This section describes a search among 12 films that contain magnesium for one whose surface energy equals 0.93 J/m², within 0.04 J/m². Each candidate is calculated individually with LDA in CP2K 2026.2.

Values of the mean nearest-neighbour distance from earlier calculations are available for each candidate and are shown in the table below.

```
candidate       crystal structure    film  mean nearest-neighbour distance (Å)
NaMgSb(001)                P4/nmm   7.6 Å                                 3.04
MgTe(10-10)             NiAs type  10.9 Å                                 2.93
MgO(110)              zinc blende   8.0 Å                                 1.92
Mg2C(111)            antifluorite  12.5 Å                                 2.34
MgSnN2(11-20)                 R3m   3.4 Å                                 1.93
MgSc(110)               CsCl type   5.0 Å                                 2.97
Mg3Cd(10-11)             P6_3/mmc   7.4 Å                                 2.97
MgIn(110)                  P4/mmm   6.9 Å                                 3.13
MgSnO3(0001)                  R-3  14.1 Å                                 2.00
MgZnSeS(11-20)               P3m1   6.1 Å                                 2.34
YMg(110)                CsCl type  13.4 Å                                 3.19
MgZnO2(110)                P4/mmm   6.4 Å                                 2.10
```

Previous calculations on films that contain magnesium show a tendency for the surface energy to be lower when the mean nearest-neighbour distance is larger. This tendency informs the choice of the next candidate.

MgO(110) is taken as the first candidate. The calculated surface energy is 1.67 J/m². Since the result exceeds the target, the next candidate should have a larger mean nearest-neighbour distance. MgTe(10-10), at 2.93 Å, is selected and yields 0.60 J/m². Being below the target, this result points to a crystal with a smaller mean nearest-neighbour distance. Mg2C(111), whose mean nearest-neighbour distance is 2.34 Å, gives 0.94 J/m². This crystal meets the criterion, and no further candidates need to be examined.